An effective hole mass of 0.47 mₑ, within 0.05 mₑ, is the target for a search among 10 crystals of space group C2. The calculations use PBE in the unnamed plane-wave code, one candidate after another.

The table gives the band gap of the candidates, known from earlier calculations.

| candidate | band gap (eV) |
|---|---|
| YSc4InN6 | 0.763 |
| GeSn3F8 | 3.442 |
| Al2AsP | 1.438 |
| Na3LiAl4O8 | 3.802 |
| Ga3In2P5 | 1.033 |
| Sc4Se2SO3 | 0.823 |
| ZnHg2S3 | 1.606 |
| YSc4AlN6 | 0.306 |
| YSc4GaN6 | 0.531 |
| YScAl3GaN6 | 1.781 |

The search is guided by a trend seen in earlier results for crystals of space group C2: where the band gap is larger, the effective hole mass is mostly larger as well.

First comes Al2AsP. Its effective hole mass is 0.29 mₑ. The result is too low. A crystal with a larger band gap follows, YScAl3GaN6 at 1.781 eV, and gives 0.49 mₑ. This is the crystal that was looked for, and the search stops here.